The target here is a minimum direct gap of 2.14 eV for InAlN2 (P3m1), accepted within 0.02 eV. Runs at different values of the biaxial strain in the (11-20) plane are calculated with HSE06@PBE in GPAW until one meets it. The crystal structures used here were relaxed beforehand with PBEsol. Calculations are possible at -2, -1, 0, +1 and +2 %. Settings in between these values are not covered.

A first run is made at 0 %. It gives 2.05 eV. The value is too low. Since one run alone does not tell which direction raises it, a second run follows at -1 %, giving 2.10 eV.

The last two results define a straight line that reaches the target at about -1.8 %. Since the closest setting available is -2 %, the next run uses it and gives 2.15 eV. That is close enough to the target of 2.14 eV, and the search stops after three runs.

Each run mentioned above is summarised in the table that follows, in the order it was made.

```
strain (%)  minimum direct gap (eV)
0                              2.05
-1                             2.10
-2                             2.15
```